Screening crystals that contain tellurium by minimum direct gap

One at a time, candidates from 15 crystals that contain tellurium are calculated with r2SCAN in GPAW until one shows a minimum direct gap of 2.003 eV, within 0.080 eV. All structures used here had first been relaxed with PBEsol.

Below, each candidate is listed with its mean atomic mass, which is already known.

| candidate | mean atomic mass (u) |
|---|---|
| Ba3Te2Se (P-6m2) | 124 |
| MgHg2Te3 (P3m1) | 135 |
| Cd3HgTe2Se2 (Pm) | 119 |
| CdPbTe2O6 (Pm) | 67 |
| MgTe3 (P-42_1m) | 102 |
| Zn3CdTeSe3 (Cm) | 84 |
| Al2Te3 (Cc) | 87 |
| AlGaCu2Te4 (I-4) | 92 |
| Cd4HgTe5 (I-4) | 129 |
| KY3TeSeS3 (P-6) | 68 |
| Cd4Te2SeS (P3m1) | 102 |
| Zn2Cd2TeSe3 (Cm) | 90 |
| GaCd2AgTe4 (I-42m) | 114 |
| BeTe3 (P-42_1m) | 98 |
| Mg3TeSeS (Imm2) | 52 |

The choice of candidates rests on earlier results for crystals that contain tellurium: in these, a higher mean atomic mass usually comes with a smaller minimum direct gap.

1. The first candidate is Mg3TeSeS, whose minimum direct gap comes out as 2.721 eV.
2. Too high a result calls for a higher mean atomic mass. The choice falls on Zn3CdTeSe3, whose mean atomic mass is 84 u, and it gives 0.898 eV.
3. A straight line through the last two results suggests a mean atomic mass near 65 u. CdPbTe2O6, at 67 u, is the nearest remaining candidate and yields 2.004 eV.

This crystal meets the target, and the search ends after three runs.